**Selection of a crystal by density from crystals that contain antimony**

Among 10 crystals that contain antimony, we search for one with a density of 6.199 g/cm³, within 0.100 g/cm³. Candidates are calculated one at a time with PBEsol in the unnamed code. The table lists the known mean atomic mass of every candidate.

\begin{tabular}{lr}
\hline
candidate & mean atomic mass (u) \\
\hline
Ag4Sb4Se7S (R3m) & 94.0 \\
AlBSbAs (Pm) & 58.6 \\
ScNiSb (half-Heusler) & 75.1 \\
Ga3In3Sb2As2P2 (Pmn2\_1) & 84.1 \\
Al5Sb3As2 (Imm2) & 65.0 \\
CsSb4F13 (I-4) & 48.2 \\
SrVSb2 (I4/mmm) & 95.5 \\
Al2InSb2As (Cm) & 81.2 \\
Al4GaSb5 (Imm2) & 78.6 \\
Al4SbAs2P (P3m1) & 51.3 \\
\hline
\end{tabular}

Earlier results for crystals that contain antimony show that those with a higher mean atomic mass mostly have a higher density, which guides the choice.

First, Al4GaSb5 is calculated: 4.494 g/cm³. To raise the result, SrVSb2 is chosen for its higher mean atomic mass of 95.5 u. It gives 6.174 g/cm³. The result is within tolerance, and the search ends with this crystal after two runs.